You wanted to know what biaxial strain in the (001) plane brings the volume per atom of Fe3Co4Ni5 (Pmm2) to 11.03 Å³, give or take 0.01 Å³. I ran PET-OMat-S calculations in UPET 0.3.1 to find out. The set-up only allows runs at 0, +0.5, +1 and +1.5 %, so I can't check any intermediate values.

At 0 %, the starting point, the result was 10.99 Å³.

So far the value had come out too low. As stretching a crystal usually gives it more volume, the sensible next step was +1 %, and that run gave 11.07 Å³.

A straight line through the last two runs reaches the target at about +0.50 %. The nearest available setting is +0.5 %, which gave 11.03 Å³.

That falls within the tolerance, so no further runs were needed.